**Screening crystals that contain tungsten for a target mean nearest-neighbour distance**

Which of 13 crystals that contain tungsten has a mean nearest-neighbour distance of 2.461 Å, within 0.010 Å? The mean nearest-neighbour distance is calculated with rev-vdW-DF2 in CP2K, one candidate at a time.

The table gives the mean atomic mass, already known, for every candidate.

```
candidate          mean atomic mass (u)
WMoP2I2 (P-6m2)                   99.26
WTeSe (P-6m2)                    130.14
WSe3 (ReO3 type)                 105.19
WP (I4_1md)                      107.41
WMoS4 (Pm)                        68.01
WMoSe2S2 (P-6m2)                  83.64
ZrW2S6 (P-3m1)                    72.36
WS2 (R3m)                         82.65
W2MoSi4Ge2 (Fmm2)                 80.14
W3MoSe8 (P-6m2)                  106.60
WSiGe (I4mm)                      94.85
WSnSe4 (P3m1)                    103.07
TaW3 (Cmmm)                      183.12
```

In earlier results for crystals that contain tungsten, the mean nearest-neighbour distance is mostly larger where the mean atomic mass is higher. Candidates are chosen accordingly.

W3MoSe8 comes first and gives 2.554 Å. To bring the value down, W2MoSi4Ge2 with a lower mean atomic mass (80.14 u) is calculated next: 2.619 Å. The result for W2MoSi4Ge2 moved away from the target, against the rule of thumb, so mean atomic mass is not all that counts. The search goes on. Since the value is too high, the search moves to a lower mean atomic mass: WMoS4 (68.01 u), giving 2.418 Å. A straight line through the last two results puts the target at a mean atomic mass of about 70.60 u. Of those left, ZrW2S6 comes nearest (72.36 u) and gives 2.468 Å. The result is within the tolerance, and this crystal is the one sought.